### The band gap of crystals of space group I-42m that contain sulfur: looking for a match

Which of 9 crystals of space group I-42m that contain sulfur has a band gap of 3.082 eV, within 0.050 eV? We calculate the band gap with HSE06@PBE in GPAW, one candidate at a time. Before these calculations, all structures were relaxed with r2SCAN.

Here is the mean atomic mass of each candidate, known before the search begins.

```
candidate  mean atomic mass (u)
ZnGa2S4                      48
Li2GePbS4                    53
Zn4TeSe2S                    72
Na2SrSiS4                    36
In2CdS4                      67
Na2SrGeS4                    42
ZnAg2GeS4                    60
Na2SrSnS4                    48
Na2SrPbS4                    59
```

Among crystals of space group I-42m that contain sulfur, a higher mean atomic mass usually goes with a smaller band gap, according to earlier results. This helps us decide which candidate to try next.

The search opens with Na2SrSiS4, whose calculated band gap is 4.087 eV.

The result is above the target. We therefore move to a higher mean atomic mass and try ZnGa2S4 (48 u), which gives 3.066 eV.

So this crystal is the one we were searching for, and we can stop here.